This section shows how the strain along [010] under uniaxial stress needed for a density of 9.308 g/cm³ in Bi4BrNO4 (C2/m) can be found by calculation. We accept a deviation of 0.009 g/cm³ and use PET-OMat-S+D3(BJ) in UPET 0.3.1. The calculations can be carried out only at the following settings: -4.5, -3, -1.5 and 0 %.

At −1.5 %, the calculated value is 9.187 g/cm³. Our result is too low, and we use what is known to decide the next step. As stretching a crystal usually lowers its density, the appropriate setting is −3 %. With it we obtain 9.246 g/cm³. A straight line through the last two results reaches the target at about −4.6 %. The nearest available setting is −4.5 %, which gives 9.306 g/cm³. This lies within the tolerance, and we stop the search at this point.